### Matching a chosen minimum direct gap among films that contain carbon: a worked exercise

The task is to find, among 10 films that contain carbon, a crystal with a minimum direct gap of 3.37 eV, within 0.10 eV. The minimum direct gap is computed for one candidate after another, using PBEsol in Quantum ESPRESSO 7.5.

We already know the mean nearest-neighbour distance for every candidate from earlier calculations. They are collected in the following table.

```
candidate       crystal structure    film  mean nearest-neighbour distance (Å)
KCaCO3F(11-20)              P-6m2   7.6 Å                               1.7640
SnGeSiC(11-20)               P3m1   3.7 Å                               1.9917
Al4C3(11-20)                 R-3m   5.0 Å                               1.9530
Al4CO4(010)                Cmc2_1   8.6 Å                               1.7653
ZrHfC2(10-10)                R-3m   3.8 Å                               2.1608
ZrSiC2(11-20)              P6_3mc   8.2 Å                               1.9249
TiSiC2(11-20)              P6_3mc   6.4 Å                               1.8668
VInC2(10-10)               P6_3mc   5.9 Å                               1.9684
KLaC2O6(100)               Pmn2_1   7.7 Å                               1.5207
CdCN2(110)                  I-42d  13.8 Å                               1.4543
```

We can use a trend found in earlier results for films that contain carbon. In these crystals, the minimum direct gap is mostly smaller where the mean nearest-neighbour distance is larger. That guides our choice.

The search begins with ZrSiC2(11-20), which gives 0.95 eV. We are below the target. We therefore move to a smaller mean nearest-neighbour distance. The candidate KLaC2O6(100) has 1.5207 Å and gives 3.43 eV. The value matches the target within the tolerance. This crystal is the one sought, found after two runs.